This search varies the pressure for HfTi2VSi4 (Pmm2) until its lattice parameter a comes within 0.002 Å of 3.521 Å. Each run uses PBEsol in Quantum ESPRESSO. Runs are possible only at 0, 2, 4 and 8 GPa.

Starting at 0 GPa, the calculation returns 3.564 Å. The value so far is too high. Since pressure usually shortens the lattice parameters, the next run uses 4 GPa. It gives 3.546 Å. A straight line through the last two runs reaches the target near 9.6 GPa. The nearest available setting is 8 GPa, which gives 3.521 Å. That is within the tolerance. The search ends after three runs.